For LiBO2 (P2_1/c), the aim is to find the biaxial strain in the (001) plane at which the band gap becomes 5.452 eV, within 0.010 eV. This was done with PBEsol, using Quantum ESPRESSO 7.5. I should say that runs are possible at -1.5, -1, -0.5 and 0 % and at nothing in between.

The first run, at 0 %, gave 5.544 eV. The first run was at one end of the available settings, and its result came out too high. That leaves only the settings on one side, so the next run used -1 %, which gives 5.427 eV. Between -1 % and 0 % the result passes the target, so -0.5 % was next. It came out at 5.486 eV. Neither -1 % nor -0.5 % gives a result within the tolerance, although they are neighbouring settings and 5.452 eV lies between their results. Of the two, -1 % comes closest, at 5.427 eV. Drawing a straight line between the two results puts the target at about -0.79 %.